Let us ask at what shear strain between [1-100] and [11-20] the minimum direct gap of Al2InAsP2 (P3m1) equals 0.85 eV, allowing a tolerance of 0.01 eV. The answer comes from calculations with PBE, made in VASP. For this question the available settings are 0, +1.12, +2.25 and +3.38 %, and the answer must be drawn from among them.

The search starts at 0 %, where the calculation gives 0.94 eV.

A value that is too high at the very edge of the range leaves only one side to search. Of the settings on that side, +1.12 % comes next. It gives 0.89 eV.

The last two runs, joined by a straight line, point to roughly +2.0 %. At +2.25 %, the nearest available setting, the result is 0.84 eV.

The target of 0.85 eV is thus met within the tolerance, and the search ends.